Formation energy among crystals of space group P321

Problem: which of 11 crystals of space group P321 has a formation energy of −1.27 eV/atom, to within 0.09 eV/atom? We calculate the formation energy with PET-MAD-S 1.6 in UPET, one candidate at a time. Earlier calculations give the volume per atom of each candidate, as listed in the table below.

| candidate | volume per atom (Å³) |
|---|---|
| Zr3Hf3C4N2 | 12.46 |
| TaNbCN | 11.84 |
| Li2SnF6 | 11.25 |
| NbAl10W | 15.51 |
| Li2GeF6 | 10.22 |
| TaNbN2 | 11.47 |
| Na3Sc3Ag6As4P2 | 19.31 |
| InF3 | 17.64 |
| Li2PbF6 | 11.85 |
| Li2SiF6 | 9.63 |
| NaScAg2AsP | 18.98 |

Among crystals of space group P321, a larger volume per atom has so far mostly gone with a higher formation energy. This guides the choice of the next candidate.

The first calculation, for Li2SiF6, gives −3.40 eV/atom.

As the value falls short of the target, the next candidate is chosen with a larger volume per atom. This is NbAl10W (15.51 Å³), which yields −0.21 eV/atom.

Fitting a straight line to the last two results points to a volume per atom of about 13.56 Å³. The nearest candidate left is Zr3Hf3C4N2 with 12.46 Å³, and we find −1.25 eV/atom.

This crystal matches the target of −1.27 eV/atom, and the search ends after three runs.